## Determination of the biaxial strain in the (0001) plane at which AlInSbP (R3m) reaches a specified mean nearest-neighbour distance

The question addressed here is what biaxial strain in the (0001) plane gives AlInSbP (R3m) a mean nearest-neighbour distance of 2.531 Å, within 0.002 Å. It is answered by a sequence of SevenNet-l3i5 calculations in SevenNet. Calculations are available only at the following settings: -2, -1, 0, +1 and +2 %.

The first run, at -1 %, gives 2.506 Å. So far the result is too low. It is known that stretching a crystal usually moves its atoms apart. The search therefore moves to +1 %, which yields 2.523 Å.

The straight line defined by the last two runs meets the target at approximately +1.9 %. The next run is therefore made at +2 %, the nearest available setting, giving 2.532 Å. This is close enough to the target of 2.531 Å to satisfy the tolerance. The search therefore ends, having required three runs.